# Search over share of Ga replaced by Sc for a target electronic permittivity in GaAlN2 (R3m)

Goal: find the share of Ga replaced by Sc at which the electronic permittivity of GaAlN2 (R3m) reaches 5.535, within 0.040. Calculations with PBEsol in the unnamed code are used to answer this. Only 0, 33.3, 66.7 and 100 % are available as settings for the runs.

At 0 %, the first calculation returns 5.226.

Since the opening run already used the extreme setting and fell short, the search can only move one way from here. Running 66.7 % next: 5.809.

From the last two runs, a linear estimate gives roughly 35 %. The closest setting that can be run is 33.3 %, and it yields 5.556.

Close enough to 5.535. Done after three runs.